**Electron affinity across films that contain gallium: finding a match to the target**

The search covers 10 films that contain gallium, looking for an electron affinity of 4.38 eV within 0.07 eV, and each candidate is calculated individually with PBE+D3(BJ) in SIESTA. The geometries used here come from an earlier relaxation with PBE.

Earlier calculations already give the band gap for every candidate, as listed here:

| candidate | crystal structure | film | band gap (eV) |
|---|---|---|---|
| Al3GaAs3P(11-20) | R3m | 6.0 Å | 0.38 |
| Al2Ga3As5(11-20) | R3m | 8.1 Å | 1.14 |
| Al2Ga3Sb5(100) | I-4m2 | 8.8 Å | 0.69 |
| Ga2InN3(010) | Cm | 15.0 Å | 0.77 |
| Al3Ga2As5(100) | I-4m2 | 6.1 Å | 0.35 |
| AlGa2B2P5(11-20) | R3m | 3.6 Å | 1.36 |
| Ga5Sb2As3(010) | Cm | 6.3 Å | 0.29 |
| AlGaCu2O4(11-20) | P-3m1 | 7.4 Å | 0.97 |
| Ca4LiGaAs4(010) | Cm | 8.5 Å | 0.54 |
| Ga2TeS2(100) | I4_1md | 7.2 Å | 2.00 |

The choice of candidates is guided by earlier results for films that contain gallium, in which a larger band gap has mostly gone together with a smaller electron affinity.

Al3GaAs3P(11-20) was calculated first and gives an electron affinity of 4.87 eV. That is too high, so the next candidate should have a band gap that is larger: Ga2InN3(010), with 0.77 eV. It gives 4.35 eV. This is the one we were after, which ends the search after two runs.